Problem: which of 9 crystals that contain molybdenum has a mean nearest-neighbour distance of 2.490 Å, within 0.004 Å? We calculate the mean nearest-neighbour distance one candidate at a time, with r2SCAN+D3(BJ) in VASP 6.6.1. For all candidates, the mean atomic mass is known in advance. The values are as follows.

<table>
<tr><th>candidate</th><th>structure</th><th>mean atomic mass (u)</th></tr>
<tr><td>W3MoTe2Se3S3</td><td>Pm</td><td>102.98</td></tr>
<tr><td>W2Mo2SeS7</td><td>Pm</td><td>71.91</td></tr>
<tr><td>ReWMo2S8</td><td>Pmm2</td><td>68.20</td></tr>
<tr><td>MoN</td><td>rock salt</td><td>54.98</td></tr>
<tr><td>Ta2WMoS8</td><td>Pmm2</td><td>74.85</td></tr>
<tr><td>Nb2Mo2Se3S5</td><td>P3m1</td><td>64.58</td></tr>
<tr><td>MoSeS</td><td>C2/m</td><td>68.99</td></tr>
<tr><td>NbMo3S8</td><td>Imm2</td><td>53.10</td></tr>
<tr><td>W3MoTe2Se5S</td><td>Pm</td><td>110.80</td></tr>
</table>

Earlier results give us a guide for crystals that contain molybdenum. The mean atomic mass and the mean nearest-neighbour distance mostly rise together in them. So a higher mean atomic mass points to a larger mean nearest-neighbour distance.

1. Step 1: calculate Nb2Mo2Se3S5. The result is 2.478 Å.
2. This is too low. So we choose a crystal with a higher mean atomic mass: ReWMo2S8, with 68.20 u. It gives 2.391 Å.
3. This is unexpected. The result for ReWMo2S8 is further from the target, although its mean atomic mass pointed the other way. Other factors besides the mean atomic mass must matter. We carry on. We are below the target. We therefore move to a higher mean atomic mass. The candidate Ta2WMoS8 has 74.85 u and gives 2.432 Å.
4. That value is too low. A higher mean atomic mass should help, so we try W3MoTe2Se3S3 (102.98 u). The result is 2.489 Å.

The tolerance is met. We have found the crystal after four runs.